For NbAs (I4_1md), the biaxial strain in the (110) plane giving a strain normal to the plane of -0.4 % within 0.1 % is sought by calculation (SCAN, VASP). Available settings for the runs: -2, -1, +1 and +2 %. No other values can be run.

At -2 % the first run gives 0.9 %. So far the value is too high. The next run uses -1 %, chosen because a crystal that is stretched in a plane usually gets thinner across it. It gives 0.4 %. A linear estimate gives about +0.6 %. Run at +1 %, nearest possible: -0.4 %. That meets the target -0.4 % within tolerance. Search stopped after three runs.